My aim was a crystal with a lattice parameter c of 6.673 Å, within 0.040 Å, chosen from 9 crystals with the wurtzite structure. I calculated each candidate's lattice parameter c in turn with PBEsol+U in VASP 6.6.1.

The mean atomic mass is already known for all candidates, as listed here:

| candidate | mean atomic mass (u) |
|---|---|
| CdS | 72.23 |
| AgCl | 71.66 |
| MgS | 28.18 |
| MgO | 20.15 |
| AuCl | 116.21 |
| CuCl | 49.50 |
| CdO | 64.20 |
| HgS | 116.33 |
| LiCl | 21.20 |

Earlier results offer a useful hint for crystals with the wurtzite structure. Those with a higher mean atomic mass mostly also have a larger lattice parameter c, so I chose with that in mind.

I began with CdO and got 5.686 Å. The value is too low, so the next candidate has a higher mean atomic mass: HgS, at 116.33 u, giving 6.793 Å. The linear estimate from the last two results is a mean atomic mass of about 110.68 u. AuCl, with 116.21 u, is nearest among those left and gives 8.159 Å. The rule of thumb failed for AuCl, whose result moved away from the target. So the mean atomic mass is only part of the picture, and I continued. Since the value is too high, I chose AgCl, with a mean atomic mass of 71.66 u, which is lower. The result is 6.668 Å. So this is the crystal the search was meant to find.